A target ionisation energy among films with (001) faces

To find a crystal with an ionisation energy of 7.58 eV, within 0.20 eV, among 13 films with (001) faces, we calculate the ionisation energy of the candidates one by one, with PBEsol in the unnamed plane-wave code. Before choosing, we list the mean nearest-neighbour distance of each candidate, which earlier calculations have already provided.

| candidate | crystal structure | film | mean nearest-neighbour distance (Å) |
|---|---|---|---|
| TiO2(001) | I4_1/amd | 14.3 Å | 1.9264 |
| SnSe(001) | rock salt | 8.9 Å | 2.8763 |
| ZrSiO4(001) | I4_1/a | 13.1 Å | 1.7347 |
| HfVO4(001) | P2_1/c | 5.1 Å | 1.8204 |
| LiAlO2(001) | P4_12_12 | 11.0 Å | 1.7686 |
| LiAgF4(001) | P2_1/c | 4.0 Å | 1.8703 |
| CdO(001) | P4_2/mnm | 5.4 Å | 2.1341 |
| NbNiO4(001) | P2/c | 7.5 Å | 1.8497 |
| GeO2(001) | P4_12_12 | 7.2 Å | 1.7146 |
| Li9Bi2Sb(001) | Immm | 14.0 Å | 2.7616 |
| CaS(001) | rock salt | 8.5 Å | 2.7835 |
| SnSiO4(001) | P-42_1m | 11.9 Å | 1.8517 |
| Na2LiNi3O6(001) | P-1 | 6.2 Å | 1.9664 |

Earlier results for films with (001) faces show that those with a larger mean nearest-neighbour distance mostly have a lower ionisation energy, and this guides the choice.

The search begins with TiO2(001), whose ionisation energy turns out to be 6.23 eV. Since the value is too low, we pick a candidate with a smaller mean nearest-neighbour distance. That is ZrSiO4(001), at 1.7347 Å, which yields 7.45 eV. So this is the crystal in question, and no further candidates need to be checked.